# Adjusting strain along [010] under uniaxial stress to reach a target mean nearest-neighbour distance in TiPtSi2 (Pmmm)

To find the strain along [010] under uniaxial stress that gives TiPtSi2 (Pmmm) a mean nearest-neighbour distance of 2.571 Å (within 0.002 Å), we ran a series of r2SCAN calculations in VASP 6.6.1. Only the settings -3, -2, -1 and 0 % can be used here, so any value in between has to be judged from these runs.

The first run, at 0 %, gives 2.592 Å. At this point the result is too high. It is known that stretching a crystal usually moves its atoms apart. Following that, the next run uses -2 %, and the value there is 2.571 Å. That result is close enough to the target, and the search ends.